Searching over share of Ge replaced by Si for a target density in Ge (diamond)

For Ge (diamond), we look for the share of Ge replaced by Si that gives a density of 4.597 g/cm³ (within 0.100 g/cm³). Calculations with PBEsol in GPAW will tell us. The answer must come from the settings we can actually run. Those are 0, 25, 50, 75 and 100 %, and only those.

First try: 100 %. This gives 2.317 g/cm³.

The first run sat at the edge of the available settings. Its result was too low, so every remaining candidate lies on one side. We try 75 % and get 3.136 g/cm³.

A linear estimate gives about 30 %. We pick 25 %, the closest available setting. The run gives 4.603 g/cm³.

That is within the tolerance, so the search ends.